We have been determining, by calculation with optB88-vdW in CP2K 2026.2, which biaxial strain in the (001) plane gives SiGe (zinc blende) a volume per atom of 21.927 Å³ to within 0.050 Å³. The calculations could only be carried out at -1.6, -0.8, 0, +0.8 and +1.6 %, so the answer has to be read from these settings.

A first run at 0 % yielded 22.174 Å³. The value obtained so far was too high, and since stretching a crystal usually gives it more volume, the search moved to -1.6 %, which gave 21.699 Å³. Following a straight line through the previous two results, we expected to meet the target at about -0.83 %. The closest available setting, -0.8 %, gave 21.937 Å³. That is close enough to the target of 21.927 Å³, and no further runs were needed.